## Finding the strain along [100] under uniaxial stress that gives HfTiSi4 (Amm2) a chosen transverse strain

Using PBEsol in GPAW 26.7.0, we look for the strain along [100] under uniaxial stress that brings the transverse strain of HfTiSi4 (Amm2) to -0.192 %, within 0.040 %. Only the settings -1.5, -0.75, +0.75 and +1.5 % are available for runs.

We start at -0.75 %, which gives 0.221 %. So far the result is too high, and we know that a crystal that is stretched in one direction usually shrinks across it. That points to +1.5 % as the next setting. It gives -0.409 %. Drawing a straight line through the last two results puts the target at roughly +0.73 %. We therefore run at +0.75 %, the closest setting available, and get -0.210 %. That is within the tolerance, and the search is complete.